### Which of the crystals that contain caesium meets the volume per atom requirement

We look for a crystal with a volume per atom of 43.611 Å³, within 1.000 Å³, among 17 crystals that contain caesium. Candidates are calculated one at a time with PET-MAD-S 1.6, using UPET 0.3.1.

For each candidate, the mean atomic mass is already known and is given in the following table.

```
candidate,structure,mean atomic mass (u)
CsRbNaScF6,F-43m,40
Cs2PdPt2S4,C2/m,99
Cs2AuF4,I4/mmm,77
Cs2NaBr3,P-3m1,88
CsRbSnI5F,Imm2,110
Cs2SnI3Br3,R3m,112
CsBi,P2_1/c,171
Cs2Pd2PtS4,Fmmm,89
Cs2AuAsCl6,Fm-3m,75
Cs3RbI2Br2,R-3m,112
Cs2SiTe4,P-1,115
CsKSiF6,F-43m,35
Cs2BiSbTe4,C2/m,138
Cs4SnPbCl12,P4/mmm,71
CsKICl,R3m,84
CsLiMoO4,F-43m,43
Cs2RbKS6,Cm,58
```

In earlier results for crystals that contain caesium, the mean atomic mass and the volume per atom mostly rise together, so that a higher mean atomic mass tends to mean a larger volume per atom. The candidates are picked with this in mind.

1. First, Cs4SnPbCl12 is calculated, giving 32.182 Å³.
2. That is too low. A candidate with a higher mean atomic mass is needed, so CsRbSnI5F (110 u) comes next and gives 42.641 Å³.

With this result, the search for a crystal near 43.611 Å³ is complete.